Which of these 12 sheets that contain aluminium has a minimum direct gap of 3.70 eV, within 0.20 eV? We calculate the minimum direct gap one candidate at a time, using rev-vdW-DF2 in VASP.

The table lists the mean nearest-neighbour distance for each candidate, from earlier calculations.

```
candidate            form  mean nearest-neighbour distance (Å)
AlIn2Se3     single layer                               2.5133
AlInTeSe         3 layers                               2.6678
AlGe2SbSe5   single layer                               2.7290
Al2TeSe      single layer                               2.5636
AlClO        single layer                               2.0160
ScAlCl6          2 layers                               2.3587
AlSe         single layer                               2.4687
Mg2Al2Se5        2 layers                               2.4748
AlGaO3       single layer                               1.8306
AlPN2            2 layers                               1.7160
Al8Te2Se3S3  single layer                               2.4419
AlCl3        single layer                               2.3332
```

For sheets that contain aluminium, earlier results show a trend: those with a larger mean nearest-neighbour distance mostly have a smaller minimum direct gap. The search uses this. We start with AlGe2SbSe5. Result: 0.81 eV. Too low. Next is a crystal with a smaller mean nearest-neighbour distance: AlCl3, at 2.3332 Å. It gives 5.53 eV. By a straight line through the last two results, the target lies near 2.4867 Å in mean nearest-neighbour distance. Mg2Al2Se5 is closest at 2.4748 Å. It gives 1.21 eV. A straight line through the last two results puts the target at a mean nearest-neighbour distance of about 2.3932 Å. Of those left, ScAlCl6 comes nearest (2.3587 Å). It gives 3.75 eV. This is the crystal that was looked for. The search ends after four runs.